### Finding the strain along [0001] under uniaxial stress at which LiLaNi (P-62m) reaches a given volume per atom

Using PBE in VASP 6.6.1, we search for the strain along [0001] under uniaxial stress at which the volume per atom of LiLaNi (P-62m) lies within 0.01 Å³ of 20.62 Å³. In this exercise the calculations can be carried out only at the settings -3.6, -2.4, -1.2 and 0 %, so the answer must be chosen from among these values.

The first run, at 0 %, gives 20.77 Å³.
At this stage the value is too high. It is known that stretching a crystal usually gives it more volume, and so the setting −1.2 % should bring the value closer to the target. The run gives 20.73 Å³.
The straight line through the two latest runs meets the target at about −4.5 %. Taking the nearest available setting, −3.6 %, we find 20.62 Å³.
This falls within the tolerance, and with it the search ends after three runs in all.